The transverse strain of HfC (rock salt) should come to 0.159 %, within 0.030 %. The question is which strain along [001] under uniaxial stress achieves this, and PBEsol calculations in SIESTA 5.4.2 settle it. Runs were possible at a fixed set of values, namely -2, -1, +1 and +2 %.

At +1 %, the first calculation yields −0.157 %. The result is too low. Basic physics says that a crystal that is stretched in one direction usually shrinks across it. This makes −2 % the sensible next setting. It returns 0.329 %. Drawing a straight line through the last two results points to about −1.0 %. The closest setting we can use is −1 %. It gives 0.169 %. This meets the target closely enough, and the search ends.